Among 12 crystals that contain niobium, the search looks for one whose formation energy comes to -0.54 eV/atom, give or take 0.05 eV/atom, calculating candidates one by one with PET-MAD-S 1.6 in UPET.

Earlier calculations already provide the volume per atom of each candidate, listed in the table below.

```
candidate   structure  volume per atom (Å³)
Nb6PtRh        P4/mmm                17.324
NbTlGeC           R3m                21.138
Nb2RuWN3         Imm2                11.360
TaNb3C4          Cmmm                11.294
TaNb2CN2         Immm                11.038
Nb6AlAu          Pm-3                17.674
NbVN2           P-6m2                 9.728
NbPtMo2      P4_2/mmc                16.084
Nb2VN3         Pmn2_1                10.171
Nb3AlPtMo3       Pmm2                16.299
ZrNb4N5          Immm                11.110
Nb2Mo2CN3        P3m1                10.575
```

The choice is guided by a trend seen in earlier results for crystals that contain niobium: those with a larger volume per atom mostly have a higher formation energy as well.

For Nb2VN3, the first crystal tried, the result is -1.33 eV/atom. Since the value is below the target, the search moves to a crystal with a larger volume per atom, namely NbPtMo2 (16.084 Å³), which gives -0.23 eV/atom. The value lies above the target. A smaller volume per atom is needed, and Nb2RuWN3, with 11.360 Å³, gives -0.55 eV/atom. That falls inside the tolerance, so this is the crystal the search set out to find.